Setting the transverse speed of sound of MgSe (wurtzite) by means of the share of Se replaced by S

This section determines the share of Se replaced by S at which MgSe (wurtzite) has a transverse speed of sound of 2.43 km/s, to within 0.04 km/s, using PBEsol calculations in VASP. Only a fixed set of settings could be run, namely 0, 33.3, 50, 83.3 and 100 %.

I began at 0 %, which gave 2.10 km/s. Since the first result, taken at the outermost setting, was too low, only one direction was left to explore. The next run used 50 % and returned 2.43 km/s. This is within the tolerance, so the search ended there after two runs.